**Reaching a target formation energy in BaGeO3 (P2_12_12_1) by adjusting the share of Ge replaced by Si**

This section asks what share of Ge replaced by Si brings the formation energy of BaGeO3 (P2_12_12_1) to -3.04 eV/atom. A tolerance of 0.04 eV/atom applies, and the calculations use PBEsol in Quantum ESPRESSO 7.5. No settings other than 0, 25, 50, 75 and 100 % can be run.

Starting at 75 %, the calculation returns -2.86 eV/atom. Since the value is too high and one run gives no trend, a further run follows at 25 %. It gives -2.51 eV/atom.

The last step went the wrong way. The next run is therefore at 100 %, on the other side. It gives -3.04 eV/atom. This meets the target of -3.04 eV/atom within the tolerance. Three runs were needed in total.